This report tracks a search for the biaxial strain in the (001) plane that brings the band gap of K3TaNb2O9 (Cm) to 2.14 eV within 0.01 eV, using PBEsol in VASP 6.6.1. Calculations can be run at 0, +1, +2 and +3 % and at no other settings.

At 0 %, the first run gives 1.99 eV. Result of the first run: too low, at the end of the range of settings. The search therefore continues on the one remaining side, with +2 %, which gives 2.13 eV. The target, 2.14 eV, is met within tolerance. Search complete.